# A target bulk modulus among crystals that contain silicon

PET-OMat-S calculations in UPET are run on 8 crystals that contain silicon, one at a time, until one shows a bulk modulus of 128.29 GPa within 5.00 GPa. The volume per atom of every candidate is known from earlier calculations and listed below.

```
candidate          volume per atom (Å³)
HfNiSi2 (Pmn2_1)                 14.212
RuSi (CsCl type)                 12.653
HfVCo4Si4 (Cmmm)                 12.949
SiGe3Sn6 (Pm)                    30.921
Si7Ge8Sn (Pm)                    22.819
HfSiGe4N8 (C2/m)                 10.550
ZrTaSiC (R3m)                    15.142
TiTaSiGe (Pmn2_1)                16.245
```

In earlier results on crystals that contain silicon, the bulk modulus was mostly lower for those with a larger volume per atom. This trend guides the choice.

The first candidate is ZrTaSiC, with a bulk modulus of 166.43 GPa. To bring the value down, the next choice has a larger volume per atom: TiTaSiGe, with 16.245 Å³, giving 139.74 GPa. The result lies above the target. A crystal with a larger volume per atom comes next, Si7Ge8Sn (22.819 Å³), and gives 67.87 GPa. The search is complete without a hit. Its guiding rule, applied to the results, places the volume per atom of the wanted crystal between 16.245 Å³ and 22.819 Å³. All untried candidates fall outside this window. The closest value, 139.74 GPa, was found for TiTaSiGe.